Among 11 crystals of 5 elements, I wanted to find one with an effective hole mass of 0.530 mₑ, allowing 0.060 mₑ. Rather than calculating all of them, I computed the effective hole mass with PBEsol in VASP for one candidate after another.

Earlier calculations provide the band gap of every candidate, and I collect them here.

```
candidate      structure  band gap (eV)
ZrSiGeSnO8           P-1          2.354
Ti2SiGeN4O2           P1          2.480
ScTaVAlO8            I-4          1.994
MnCdCu4Si2Se8         Pm          0.500
Y2Sc4Al3InN10       C2/m          0.917
YAlGaInN4             Cm          1.205
Al2GaBP2N2            Pm          0.769
AlGa4InAs2P4          Cm          1.193
Cu2SeC2SN2            Pm          1.989
BiSbAsPO8             Pm          3.140
Sc2GaInSi4O14         C2          3.852
```

Among crystals of 5 elements, a larger band gap has mostly gone together with a larger effective hole mass in earlier results, and I let this guide my choice.

1. The search starts with BiSbAsPO8. Its effective hole mass is 0.901 mₑ.
2. Too high. The next choice is therefore Ti2SiGeN4O2, with a smaller band gap of 2.480 eV. Its result is 1.782 mₑ.
3. Against the tendency I had assumed, Ti2SiGeN4O2 moves the value away from the target. This shows that the band gap does not determine everything. The search continues. Since the value exceeds the target, the next candidate should have a smaller band gap. I chose Al2GaBP2N2 (0.769 eV) and obtained 0.384 mₑ.
4. A linear estimate from the last two results places the target near a band gap of 0.948 eV. The closest remaining candidate is Y2Sc4Al3InN10 (0.917 eV), which gives 0.523 mₑ.

This is the crystal I was looking for, so the search ends here, after four runs.